The aim is to find, among 11 crystals that contain aluminium, one with a formation energy of -2.70 eV/atom within 0.03 eV/atom. Candidates are calculated one after the other with r2SCAN in VASP. Values of the mean nearest-neighbour distance for all candidates were available from earlier calculations and are collected below.

\begin{tabular}{lr}
\hline
candidate & mean nearest-neighbour distance (Å) \\
\hline
Al3Pt (P-6m2) & 2.651 \\
KHf2AlO6 (P4/mmm) & 2.151 \\
Al4FeOs (Pmc2\_1) & 2.528 \\
Al2GaBi2P (Imm2) & 2.502 \\
Al5AgWMo (P4/mmm) & 2.722 \\
Al2GeSe (I-42d) & 2.457 \\
Al4As2PN (R3m) & 2.220 \\
Al5Ni4Pt (P4/mmm) & 2.499 \\
AlIn2SbP2 (P-3m1) & 2.715 \\
Al2CuPSe2 (I-4m2) & 2.388 \\
Al3InCu2Au2Te8 (C2) & 2.631 \\
\hline
\end{tabular}

Since earlier results for crystals that contain aluminium mostly pair a larger mean nearest-neighbour distance with a higher formation energy, the candidates are chosen accordingly.

The first candidate is Al2CuPSe2, with a formation energy of -0.75 eV/atom. This is too high, so a crystal with a smaller mean nearest-neighbour distance is next: KHf2AlO6, with a mean nearest-neighbour distance of 2.151 Å. It gives -2.71 eV/atom. This result lies within the tolerance, so this crystal is the one looked for.